At which strain along [001] under uniaxial stress does the volume per atom of CdTe (zinc blende) come to 34.37 Å³, give or take 0.01 Å³? We answer this with Stillinger-Weber runs in LAMMPS. The available settings are limited to -1, -0.5, 0, +0.5 and +1 %, and the answer must be sought among these.

Run 1 at 0 % gives 34.43 Å³. With the value too high and knowing that stretching a crystal usually gives it more volume, we step over to −1 %. That run gives 34.30 Å³. From a straight line through the two latest results, the target should be near −0.46 %. At −0.5 %, the closest option, the result is 34.36 Å³. That is within the tolerance, so the search stops here after three runs.